At what pressure does the minimum direct gap of Cu2ClF (P4/mmm) come to 1.585 eV, within a tolerance of 0.020 eV? This is settled by calculations at the r2SCAN level in VASP 6.6.1. Calculations are, however, available only at 0, 2, 4 and 8 GPa, so the answer must be drawn from these settings alone.

The calculation at 0 GPa returns 1.392 eV. At the extreme setting tried first, the value came out too low. This leaves only the settings on one side of it, and of these 4 GPa is the next to be tried, yielding 1.589 eV. This falls within the tolerance, and the search concludes after two runs. Interpolation indicates that exactly 1.585 eV lies at about 3.92 GPa.